# A crystal with a chosen bulk modulus among crystals of three elements

Aim: find which of 12 crystals of three elements has a bulk modulus of 229 GPa, within 7 GPa. The bulk modulus is calculated with r2SCAN in the unnamed code, one candidate at a time.

Earlier calculations give the volume per atom of each candidate. The table lists them.

| candidate | volume per atom (Å³) |
|---|---|
| Sc5GaN6 (P-3m1) | 11.0 |
| Sc3In2N5 (I4/mmm) | 11.9 |
| ZrHfSi4 (P-1) | 16.5 |
| NiAgRu2 (P4/mmm) | 13.6 |
| Cu4BrCl3 (P-43m) | 20.0 |
| KTaO3 (cubic perovskite) | 12.7 |
| B2PN (P3m1) | 8.8 |
| Mg2AsH (P4/mmm) | 16.1 |
| TaWMo2 (F-43m) | 16.2 |
| MgIn2O4 (spinel) | 12.8 |
| Mg2TaO3 (P-3m1) | 9.7 |
| Ag7AuSn (Imm2) | 18.0 |

Earlier data on crystals of three elements: volume per atom and bulk modulus mostly move in opposite directions. So a larger volume per atom points to a lower bulk modulus. This guides the selection. Start with MgIn2O4. The run gives 148 GPa. The last result is too low, so the search moves to a smaller volume per atom. B2PN (8.8 Å³) gives 224 GPa. The result is within the tolerance. This crystal is the answer. The search took two runs.